The task is to find the pressure for which the volume per atom of Zr (hcp) equals 21.5 Å³, allowing 0.1 Å³. Runs are done with LDA in SIESTA. The available settings are 0, 2, 4 and 8 GPa. No runs are possible between or beyond them.

Starting at 0 GPa gives 21.9 Å³.

The result is too high, and pressure lowers the volume per atom. Moved to 2 GPa accordingly, which gives 21.5 Å³. That meets the target of 21.5 Å³ within tolerance. No further runs needed.